We search for the shear strain between [1-100] and [11-20] that brings the minimum direct gap of Al3GaO6 (R3) to 4.537 eV within 0.010 eV, using PBE+D3 in VASP 6.6.1. We relax all structures with PBE before these calculations. The setup permits calculations at 0, +2.25, +4.5 and +6.75 % and at no other settings.

Starting at 0 %, the result is 4.630 eV.

The search opens at the extreme end of the range, and the result there is too high. That leaves settings on one side only. We run +2.25 % next and obtain 4.573 eV.

The straight line through the two latest runs hits the target at about +3.7 %. We take +4.5 %, the nearest setting, and obtain 4.504 eV.

This search ends without a qualifying setting. The neighbouring settings +2.25 % and +4.5 % bracket the target of 4.537 eV, and neither falls within the tolerance. The closest result belongs to +4.5 %, at 4.504 eV. Linear interpolation between the two results gives about +3.4 % for the target.